The question is at which volume per atom the pressure of Ru (diamond) reaches -9.9 GPa, within 1.0 GPa. We answer it with RPBE calculations in the unnamed code. No settings other than 18.178, 19.004, 19.83, 20.657, 21.483, 22.309 and 23.135 Å³ can be used for a run.

Run 1 is made at 23.135 Å³. Result: -13.1 GPa.

Known from physics: a smaller volume means a higher pressure. With the current value too low, the search moves to 20.657 Å³ and obtains 0.0 GPa.

A straight line through the two latest points gives about 22.53 Å³. We run the nearest available setting, 22.309 Å³, and get -9.7 GPa.

The target is reached within the tolerance after three runs, and the search is complete.